## Search for a given formation energy among crystals of four elements

Which of 14 crystals of four elements has a formation energy of −2.455 eV/atom, within a tolerance of 0.100 eV/atom? To answer this, the formation energy is computed for each candidate in turn with LDA in SIESTA. Earlier calculations provide the mean nearest-neighbour distance of each candidate, as listed in the following table.

| candidate | mean nearest-neighbour distance (Å) |
|---|---|
| Al3NiIrRu (P4mm) | 2.511 |
| ZnInPTe (R3m) | 2.448 |
| Ti3V2MoN6 (Pmm2) | 2.053 |
| CoRuSiGe (P4mm) | 2.353 |
| InSbTe2Se (R3m) | 2.917 |
| Ga8Sb3As3P2 (P3m1) | 2.458 |
| Ni2PdRuSi4 (Pm) | 2.304 |
| K8Si3SnO12 (Pm) | 2.032 |
| NbV3SiC3 (Immm) | 2.078 |
| SrHf2PbO6 (P4_2/mcm) | 2.161 |
| TaSn2SbO6 (Pmm2) | 2.044 |
| Y2ScAl5N8 (P1) | 2.043 |
| Sc2PbB2O7 (R32) | 1.595 |
| TiSnSe3S (Cm) | 2.534 |

For crystals of four elements, the mean nearest-neighbour distance and the formation energy have been found to rise together in most cases, which informs the selection of the next candidate.

Starting with InSbTe2Se, the calculated formation energy amounts to −0.266 eV/atom. Because this value is above the target, the next calculation concerns CoRuSiGe, whose mean nearest-neighbour distance is smaller, at 2.353 Å. It returns −0.247 eV/atom. The calculation for CoRuSiGe departs from the target rather than approaching it. This indicates that other factors besides the mean nearest-neighbour distance play a part. The search goes on. As the result is too high, Sc2PbB2O7 is chosen next, its mean nearest-neighbour distance of 1.595 Å being smaller. It produces −2.972 eV/atom. Since the value falls short of the target, the search turns to a crystal with a larger mean nearest-neighbour distance, namely K8Si3SnO12 (2.032 Å). The result is −2.413 eV/atom. This crystal thus satisfies the condition of the search, which ends here.